**A search among silicon vacancies in crystals that contain carbon for a chosen defect formation energy**

In this section, 9 silicon vacancies in crystals that contain carbon were searched for one with a defect formation energy of 6.39 eV to within 0.20 eV. The runs were made one after another with PET-OMAD-S in UPET.

The outward shift of the neighbours of each candidate was known from earlier calculations and is listed in the following table.

```
candidate	crystal structure	defect	mean outward shift of neighbours (Å)
NbAlSiC	R3m	Si vacancy, cell of 27 atoms	-0.021
Hf5Si2C3	R-3m	Si vacancy, cell of 29 atoms	-0.001
Ti3Al3Si2C4	P3m1	Si vacancy (site 2 of 2), cell of 47 atoms	0.016
Si5GeSnC5	P3m1	Si vacancy (site 2 of 5), cell of 35 atoms	0.468
WSiC2	P3m1	Si vacancy, cell of 35 atoms	0.175
Si11C	Pm	Si vacancy (site 8 of 11), cell of 23 atoms	0.175
NbSi2C3	P3m1	Si vacancy (site 2 of 2), cell of 23 atoms	0.211
SiC	P3m1	Si vacancy (site 1 of 5), cell of 39 atoms	0.201
MoSiC2	P3m1	Si vacancy (site 2 of 2), cell of 31 atoms	0.262
```

Previous results had indicated that, among silicon vacancies in crystals that contain carbon, a larger outward shift of the neighbours usually meant a higher defect formation energy, and candidates were chosen with this in view.

The search began with the Si vacancy in Hf5Si2C3, which gave 2.26 eV. The result fell short of the target, and a candidate with a larger outward shift of the neighbours was chosen, the Si vacancy in MoSiC2 at 0.262 Å. This gave 6.38 eV. This crystal was therefore the one sought, and the search ended after two runs.